This section describes a search for the pressure that brings the volume per atom of PbTiO3 (P4mm) to 12.01 Å³, with a tolerance of 0.06 Å³. All runs use AM05 in SIESTA. Runs are restricted to the settings 0, 4, 8 and 16 GPa.

At 0 GPa, a value of 12.52 Å³ is obtained in the first run.

Because pressure lowers the volume per atom and the current value is too high, 4 GPa is chosen for the next run. It yields 12.04 Å³. The target is thereby met within the tolerance, so no further runs are made.